Among 11 crystals that contain arsenic, which one has a Debye temperature of 202 K, to within 9 K? Each candidate is calculated in turn with PET-OMat-S, using UPET.

The table below lists the mean nearest-neighbour distance of every candidate, taken from earlier calculations.

| candidate | structure | mean nearest-neighbour distance (Å) |
|---|---|---|
| Ru3OsAs8 | C2/m | 2.468 |
| GaAlAs2 | P4/mmm | 2.672 |
| Al2AsP | R3m | 2.410 |
| Al4SbAs3 | P-43m | 2.523 |
| ThAsTe | P4/nmm | 3.119 |
| Sr3As2 | R-3c | 3.094 |
| In2CdSnAsP3 | Cm | 2.576 |
| In5As4N | I-4m2 | 2.551 |
| MgMn6Al2GaAs3 | P-6m2 | 2.558 |
| Ta4AsP3 | C2 | 2.540 |
| Al3As2P | Cc | 2.419 |

Among crystals that contain arsenic, a larger mean nearest-neighbour distance has mostly gone with a lower Debye temperature in earlier results. This helps us decide which candidate to try.

1. First, Ru3OsAs8 is calculated, giving a Debye temperature of 434 K.
2. Since the value is too high, we try Sr3As2, whose mean nearest-neighbour distance is larger at 3.094 Å. The result is 197 K.

The target of 202 K is met within the tolerance, so this is the crystal we wanted.